At which biaxial strain in the (001) plane does the strain normal to the plane of GaIn2SbAs2 (Imm2) come to -1.8 %, within a tolerance of 0.2 %? To answer this, a series of MACE-MPA-0 calculations was run in MACE. Calculations are available only at -1.5, -0.75, +0.75 and +1.5 %, so the answer can be given only in terms of these settings.

Starting at -1.5 %, the first run returns 1.8 %. It is established that a crystal that is stretched in a plane usually gets thinner across it. As the value found up to this point is too high, the search continued at -0.75 %, where the calculation gave 0.9 %. Drawing a straight line through the two most recent runs places the target at roughly +1.50 %, so the next run is made at the nearest available setting, +1.5 %, and gives -1.8 %. This lies within the tolerance of the target, and the search therefore ends here.